The aim is to find the biaxial strain in the (110) plane at which the in-plane stress of BaSrTi2O6 (P4mm) reaches -6.48 GPa, within 0.60 GPa. This is determined from PBEsol calculations in Quantum ESPRESSO 7.5. Only the following settings can be computed: -2, -1, +1 and +2 %.

A first run at -1 % yields -3.15 GPa.

The value so far is too high. Since more stretching needs more tensile stress, the next setting is -2 %, which gives -6.64 GPa. This run is within the tolerance. No further settings are tried.